Band gap among films that contain aluminium

We look among 8 films that contain aluminium for one with a band gap of 0.743 eV, within 0.100 eV. Each candidate is calculated separately with PBE in the unnamed code. The mean nearest-neighbour distance of every candidate is already known from previous calculations. The values are collected here:

| candidate | crystal structure | film | mean nearest-neighbour distance (Å) |
|---|---|---|---|
| NbAl5(10-10) | P6_322 | 13.0 Å | 2.75 |
| Al5P3N2(11-20) | R3m | 5.4 Å | 2.10 |
| AlGa4InN6(010) | Cm | 14.7 Å | 1.93 |
| Ga3AlN4(010) | C2/m | 7.5 Å | 2.02 |
| Al4Co2Cu3(100) | – | 9 Å, Co at the surface | 2.32 |
| AlN(110) | zinc blende | 15.6 Å | 1.88 |
| AlAu(100) | P2_1/m | 19.1 Å | 2.61 |
| NbAlO4(100) | C2/m | 17.5 Å | 1.87 |

Earlier results for films that contain aluminium show that those with a larger mean nearest-neighbour distance mostly have a smaller band gap. We use this to decide which candidate to try next.

1. The first calculation, for NbAlO4(100), gives 3.208 eV.
2. That is too high, so the next candidate has a larger mean nearest-neighbour distance: AlAu(100), with 2.61 Å. It gives 0.000 eV.
3. As the value falls short of the target, the next candidate is chosen with a smaller mean nearest-neighbour distance. This is Al4Co2Cu3(100) (2.32 Å), which yields 0.000 eV.
4. The result is below target, so Al5P3N2(11-20), with a smaller mean nearest-neighbour distance of 2.10 Å, is next. It gives 0.728 eV.

The calculation for Al5P3N2(11-20) gives 0.728 eV, which meets the target of 0.743 eV, after four runs.